## Which of the crystals of space group I-4m2 has the required minimum optical phonon frequency

Our task is to find, among 12 crystals of space group I-4m2, a crystal whose minimum optical phonon frequency equals 141 cm⁻¹ within 3 cm⁻¹. Calculations with EAM in LAMMPS are carried out for one candidate at a time. For each candidate, the mean nearest-neighbour distance has already been calculated. The table gives these values.

```
candidate  mean nearest-neighbour distance (Å)
Ni2AuPd                                  2.663
CoNi2Cu                                  2.509
CoNiCu2                                  2.522
FeCoNi2                                  2.503
AlCuPt2                                  2.697
Ni2PdPt                                  2.614
FeCoPd2                                  2.654
CoNiCuMo                                 2.508
Cu2AgPt                                  2.670
AlCu2Pt                                  2.633
FeCoPt2                                  2.617
CoNiPt2                                  2.623
```

For crystals of space group I-4m2, earlier results indicate that the minimum optical phonon frequency is mostly lower where the mean nearest-neighbour distance is larger. The choice of candidate is guided accordingly.

We begin with Ni2AuPd, for which the calculation gives 126 cm⁻¹.

As the result is too low, we proceed to CoNiPt2, whose mean nearest-neighbour distance of 2.623 Å is smaller. The calculation gives 126 cm⁻¹.

Since the value is too low, the next candidate should have a smaller mean nearest-neighbour distance. We choose Ni2PdPt (2.614 Å), which gives 140 cm⁻¹.

The value is within the tolerance of the target, and this crystal is the one sought.